# Strain along [010] under uniaxial stress and the volume per atom of Nb2AsP (Imm2)

The strain along [010] under uniaxial stress is varied until the calculated volume per atom of Nb2AsP (Imm2) comes within 0.01 Å³ of 16.51 Å³. All runs use PET-OMAD-S in UPET. No settings other than -1.5, 0, +1.5 and +3 % are accessible to calculation.

The first run, at 0 %, gives 16.39 Å³.

At this stage the result was too low. It is known that stretching a crystal usually gives it more volume. Accordingly, the search moved to +1.5 %, where the calculated value was 16.44 Å³.

A straight line through the last two runs reaches the target at about +3.6 %. The nearest available setting, +3 %, gives 16.51 Å³.

As this is within the tolerance of the target value, no further runs were made. The search required three runs.

A complete list of the runs, in the order in which they were made, is given in the table below.

| strain (%) | volume per atom (Å³) |
|---|---|
| 0 | 16.39 |
| 1.5 | 16.44 |
| 3 | 16.51 |